### Finding the pressure that gives Si3N4 (P6_3/m) a chosen density

The aim is to find the pressure at which the density of Si3N4 (P6_3/m) reaches 3.275 g/cm³, within 0.006 g/cm³. Calculations with PBE+D3(BJ) in SIESTA 5.4.2 answer this. Each calculation must use one of the settings 0, 3, 6 and 9 GPa. Settings outside this list are not available.

At 0 GPa, the result is 3.161 g/cm³.

The value obtained so far was too low. It is known that pressure raises the density. The next run therefore used 3 GPa, on the side this points to. It gave 3.202 g/cm³.

Following a straight line through the two latest results, the target should lie near 8.3 GPa. The run is made at 9 GPa and yields 3.277 g/cm³.

With this result, the target of 3.275 g/cm³ is met within the tolerance. The search is complete.